For FeP (Pnma), the biaxial strain in the (001) plane is varied until the in-plane stress lies within 0.80 GPa of 3.53 GPa. The in-plane stress at each setting is calculated with PBEsol in the unnamed plane-wave code. Runs are available only at -2, -1, +1 and +2 %.

At +2 %, the starting point, the result is 7.78 GPa. Because more stretching needs more tensile stress, a value that is too high calls for a move toward +1 %. That run gives 4.07 GPa. The search is complete after two runs, since this value is within the tolerance.